At what biaxial strain in the (001) plane does MgGa4CdO8 (F-43m) reach a strain normal to the plane of 1.271 %, to within 0.300 %? Calculations with GFN1-xTB in tblite can settle this. The settings available are -2, -1, +1 and +2 %. No other values can be run.

At −2 % the result is 2.871 %.

The value so far is too high. Since a crystal that is stretched in a plane usually gets thinner across it, the next setting to try is −1 %, and that gives 1.438 %.

That is within the tolerance, so the search stops here.